Aim: a crystal among 16 crystals that contain indium with a maximum zone-centre phonon frequency without LO shift of 272 cm⁻¹, within 20 cm⁻¹. Method: PET-MAD-S 1.6 in UPET, one candidate at a time. Known beforehand is the mean atomic mass of each candidate, as listed here:

| candidate | structure | mean atomic mass (u) |
|---|---|---|
| ScIn2BN4 | Pm | 42.68 |
| In7As3P4 | Cm | 82.31 |
| Cs3RbLi2In2Br12 | R3m | 84.33 |
| Al5Ga2InAs6N2 | Pm | 54.17 |
| GaIn2SbAs2 | I4mm | 95.16 |
| InBSbAs | P3m1 | 80.58 |
| GaInSb2 | P-4m2 | 107.02 |
| ScInO3 | P6_3/mmc | 41.55 |
| AgInTe2 | R3m | 119.47 |
| AlGa2In2As5 | R3m | 77.07 |
| Li3In2Bi2 | C2/m | 95.49 |
| LiInTe2 | P3m1 | 94.24 |
| Zn4GaInOs2 | R-3m | 103.32 |
| InSiP | R3m | 57.96 |
| In2CuAg | Pmm2 | 100.26 |
| In8Sb3As2P3 | P3m1 | 95.41 |

For crystals that contain indium, earlier results show the mean atomic mass and the maximum zone-centre phonon frequency without LO shift mostly moving in opposite directions: a higher mean atomic mass, a lower maximum zone-centre phonon frequency without LO shift. I choose the candidates with this in mind.

I begin with GaIn2SbAs2 and obtain a maximum zone-centre phonon frequency without LO shift of 178 cm⁻¹.

The value is below the target. I move to Cs3RbLi2In2Br12, whose mean atomic mass is lower (84.33 u), and obtain 283 cm⁻¹.

This is the crystal sought. The search is complete.